The pressure at which the volume per atom of LiAgO (half-Heusler) reaches 11.558 Å³, within 0.100 Å³, is sought by calculations with r2SCAN in VASP. No settings other than 0, 5, 10 and 20 GPa were considered in the runs.

The search is started at 5 GPa, which gives 12.067 Å³. It is known that pressure lowers the volume per atom. As the current value is too high, 20 GPa is run next and gives 10.805 Å³. From the last two runs, a straight line suggests about 11.0 GPa. The closest setting available is 10 GPa, which yields 11.569 Å³. With this, the tolerance is satisfied. In total, three runs were made.